The aim was to find the strain along [001] under uniaxial stress at which the uniaxial stress of LiF (rock salt) reached 0.4 GPa, within 0.1 GPa. This was determined by calculations with PBE in VASP. Runs were possible only at the following settings: -1, -0.5, +0.5 and +1 %.

A first calculation was carried out at −1 % and gave −0.9 GPa. The current value was too low, and because more stretching needs more tensile stress, the search turned to the side this implied. At −0.5 % the result was −0.5 GPa. From a linear estimate based on the last two runs, the target was expected at about +0.62 %. The next run, at +0.5 %, gave 0.4 GPa. The value was within the tolerance, so the search concluded after three runs.